# Finding the pressure that gives Al3InAs2P2 (R3m) a chosen density

The question here is which pressure sets the density of Al3InAs2P2 (R3m) to 3.787 g/cm³, within 0.010 g/cm³, and we answer it with PET-MAD-S 1.6 calculations in UPET. Calculations are possible at 0, 1, 2 and 4 GPa and at no intermediate or further settings.

A first calculation at 0 GPa gives 3.681 g/cm³. So far the result is too low, and pressure raises the density. The search therefore continues with 2 GPa and obtains 3.783 g/cm³. The value falls within the tolerance, and the search concludes here.